We wish to determine the biaxial strain in the (001) plane for which Mn4ZnCdO8 (F222) has a band gap of 0.87 eV, allowing a tolerance of 0.02 eV. Each trial is a calculation with PBEsol, carried out in Quantum ESPRESSO 7.5. Runs may be carried out at -1.5, 0, +1.5 and +3 %, and at no other settings.

The first run, at +3 %, gives 0.47 eV. The first run was placed at one end of the range of settings, and its result came out too low. Only settings on one side are left to try, so the search moves to 0 %, which gives 0.76 eV. A linear estimate from the last two results places the target near -1.1 %. We therefore run at -1.5 %, the nearest setting available, and obtain 0.88 eV. The result is within the tolerance, so the target of 0.87 eV is met and no further runs are needed.